Calculations with MACE-MPA-0, run in MACE, are used to find the strain along [001] under uniaxial stress that brings the volume per atom of NiPt (P2) to 13.515 Å³, allowing 0.007 Å³ either way. Only certain settings are open to the calculations here, namely -1.6, -0.8, 0, +0.8 and +1.6 %.

We begin at 0 %, which yields 13.551 Å³. Because stretching a crystal usually gives it more volume, a value that is too high points towards -1.6 %. Running that setting yields 13.480 Å³.

A straight line through the last two runs reaches the target at about -0.81 %. The nearest available setting is -0.8 %, which gives 13.514 Å³. That lies within the tolerance, and no further runs are needed.